### Finding the right pressure for a target mean nearest-neighbour distance in GaCdCuO3 (P3m1)

My question here is simple: what pressure brings the mean nearest-neighbour distance of GaCdCuO3 (P3m1) to 2.0792 Å, give or take 0.0020 Å? To find out, I ran PBEsol calculations in Quantum ESPRESSO. Only the following settings could be computed: 0, 4, 8 and 12 GPa.

At 0 GPa, the result is 2.0915 Å. So far the value was too high. It is well established that pressure usually brings the atoms closer together, so the next setting to try was 4 GPa, and it gave 2.0796 Å. This is within the tolerance, so the search is over.